### A target entropy at 298 K among crystals of space group P-4m2

One candidate at a time, the entropy at 298 K of 11 crystals of space group P-4m2 is calculated with PET-OMAD-S in UPET until one comes to 24.24 J/(K·mol of atoms) within 0.90 J/(K·mol of atoms). Known values of mean atomic mass for all candidates are as follows.

\begin{tabular}{lr}
\hline
candidate & mean atomic mass (u) \\
\hline
Zn2SeO & 56.4 \\
AlGa2InP4 & 50.6 \\
GaInAs2 & 83.6 \\
Li2Al2SiGe & 28.1 \\
GaInN2 & 53.1 \\
YScNi2Bi2 & 111.5 \\
B2AsN & 27.6 \\
GaInP2 & 61.6 \\
MgCd3Te4 & 109.0 \\
Si5Ge3 & 44.8 \\
GaInSb2 & 107.0 \\
\hline
\end{tabular}

Earlier results suggest that, within crystals of space group P-4m2, the entropy at 298 K is mostly higher where the mean atomic mass is higher. This informs the next choice.

A first calculation, for Zn2SeO, gives 30.82 J/(K·mol of atoms). Too high, so the search moves to a lower mean atomic mass and takes Li2Al2SiGe, with 28.1 u. The result is 22.92 J/(K·mol of atoms). The last result is too low, so a crystal with a higher mean atomic mass comes next: Si5Ge3, at 44.8 u. It gives 24.49 J/(K·mol of atoms). That matches the target of 24.24 J/(K·mol of atoms) within the tolerance, so this is the crystal looked for, found after three runs.